Search over biaxial strain in the (0001) plane for a prescribed strain normal to the plane of Al2PN (P3m1)

At which biaxial strain in the (0001) plane does Al2PN (P3m1) attain a strain normal to the plane of -0.7 %, within a tolerance of 0.1 %? Calculations with PBEsol in GPAW are used to answer this. The set of admissible settings is restricted to -2, -1, +1 and +2 %.

The first run, at -2 %, gives 1.0 %. With the value too high, the relation that a crystal that is stretched in a plane usually gets thinner across it determines the side on which to continue. The run at -1 % returns 0.5 %. A linear estimate based on the last two results places the target near +1.4 %. The run is made at the closest available setting, +1 %, and yields -0.7 %. As this lies within the tolerance, the search terminates here.